Screening crystals of the Cu3Au type that contain rhodium for a target Young's modulus

Which of 8 crystals of the Cu3Au type that contain rhodium has a Young's modulus of 402.79 GPa, within 10.00 GPa? Calculations with r2SCAN in the unnamed plane-wave code are run for one candidate at a time. Previous calculations have determined the formation energy of all candidates. The table gives these results.

```
candidate  formation energy (eV/atom)
Rh3Mo                         -0.1964
Rh3Ru                          0.0413
ThRh3                         -0.7387
NbRh3                         -0.5753
VRh3                          -0.4151
RhRu3                          0.0833
TaRh3                         -0.6459
Al3Rh                         -0.5465
```

The choice among candidates rests on a trend seen earlier for crystals of the Cu3Au type that contain rhodium. There, a higher Young's modulus mostly accompanies a higher formation energy.

The calculation begins with ThRh3 and yields 206.30 GPa.

The target lies above this value. The next crystal should have a higher formation energy, and Rh3Mo, at -0.1964 eV/atom, is chosen. Its result is 406.40 GPa.

It meets the target of 402.79 GPa within the tolerance. The search ends after two runs.